## Searching crystals that contain yttrium for a given effective electron mass

Find which of 10 crystals that contain yttrium has an effective electron mass within 0.050 mₑ of 0.562 mₑ. Each candidate is calculated in turn, using PBEsol in CP2K.

The candidates and their band gaps, as found in earlier calculations, are given in the table.

| candidate | structure | band gap (eV) |
|---|---|---|
| YTaSi2O8 | I-4m2 | 3.4 |
| YTlGe2N4 | I-4 | 0.7 |
| LuYCl5F | I4mm | 3.7 |
| Y2ScBiO6 | R3 | 3.2 |
| LaYNb2O8 | C2 | 3.5 |
| RbYS2 | R-3m | 2.2 |
| La2LuYO6 | Pm | 3.8 |
| Y2MgO4 | I4/mmm | 3.1 |
| KYHg2Cl8 | Cm | 1.9 |
| YTaO4 | P2_1/c | 2.8 |

For crystals that contain yttrium, earlier results show the effective electron mass is mostly larger where the band gap is larger. That points the way.

The calculation for Y2ScBiO6, taken first, gives 3.564 mₑ. The value is too high. Moving to a smaller band gap, YTlGe2N4 (0.7 eV) gives 0.530 mₑ. This crystal therefore meets the requirement, which ends the search.